We seek, among 12 crystals of space group R3 that contain oxygen, one with a band gap of 5.57 eV (tolerance 0.10 eV). Candidates are calculated one by one with r2SCAN0 in VASP. Before these calculations, the structures were relaxed with PBEsol.

The candidates are listed below with their mean atomic mass, which is known beforehand.

```
candidate,mean atomic mass (u)
Y2ScInO6,43.4
ScGa2InO6,39.5
ScAlIn2O6,39.8
LaAlFe2O6,37.4
Sc4Al3GaO12,26.1
AlFe2BiO6,44.4
MgCdGe2O6,37.8
LaSc2AlO6,35.2
Ti2ZnNiO6,31.6
MgCdGeSnO6,42.4
MgCdSn2O6,47.0
LiTa2AgO6,57.3
```

Earlier results for crystals of space group R3 that contain oxygen show that those with a higher mean atomic mass mostly have a smaller band gap. This guides the choice.

The first candidate is Sc4Al3GaO12. Its band gap comes out at 7.50 eV. Too high, so ScGa2InO6 is tried next, with its higher mean atomic mass of 39.5 u. Result: 5.72 eV. A linear estimate from the last two results gives a mean atomic mass of roughly 40.6 u. The closest remaining candidate is ScAlIn2O6, at 39.8 u, which gives 5.50 eV. This crystal therefore meets the requirement, which ends the search.